We looked for a crystal with a density of states near the Fermi level of 0.68 states/eV per atom, within 0.01 states/eV per atom, among 13 crystals that contain hafnium. Each candidate was calculated in turn with r2SCAN in GPAW.

The table below lists the volume per atom of the candidates, taken from earlier calculations.

| candidate | structure | volume per atom (Å³) |
|---|---|---|
| HfCrC2 | R-3m | 10.7 |
| HfGeSnC | P3m1 | 19.5 |
| Hf2ZnC | P6_3/mmc | 16.3 |
| Zr3HfC4 | Pm-3m | 12.9 |
| HfTaIr6 | Fm-3m | 15.1 |
| HfNiRu2Si4 | Pm | 14.4 |
| Hf4CN3 | Pm-3m | 11.8 |
| Ca3Hf3Sn2C2 | P-4m2 | 20.7 |
| HfTiC | R3m | 14.8 |
| HfNbWC3 | P3m1 | 11.3 |
| Hf5Cd | P-62m | 22.0 |
| HfTi2MoSi4 | Pmm2 | 15.5 |
| HfTa2MoC4 | Pmm2 | 11.2 |

Earlier results for crystals that contain hafnium had shown that those with a larger volume per atom mostly had a higher density of states near the Fermi level, and this guided the choice.

The first candidate was HfTa2MoC4, whose density of states near the Fermi level came out at 0.33 states/eV per atom.

As the value was below the target, HfGeSnC was calculated next, having a larger volume per atom, 19.5 Å³. It gave 0.47 states/eV per atom.

Since the result was too low, the search moved to Hf5Cd, a crystal with a larger volume per atom of 22.0 Å³. Its value was 0.67 states/eV per atom.

With this, the crystal in question had been found, and the search concluded.